At which shear strain between [1-100] and [0001] does the minimum direct gap of Al2GaN3 (P6_3mc) reach 4.71 eV, within 0.01 eV? We answer this with GLLB-SC calculations in GPAW. All structures had first been relaxed using PBE. Only the settings 0, +1.8, +3.6 and +5.4 % can be used.

The first run, at +1.8 %, gives 4.77 eV.

This is too high. One run does not show which way to go, so a second run is made at +5.4 %. It gives 4.64 eV.

A linear estimate from the last two runs puts the target near +3.5 %. We run at +3.6 %, the closest setting, and get 4.71 eV.

The result meets the target of 4.71 eV within the tolerance. The search ends after three runs.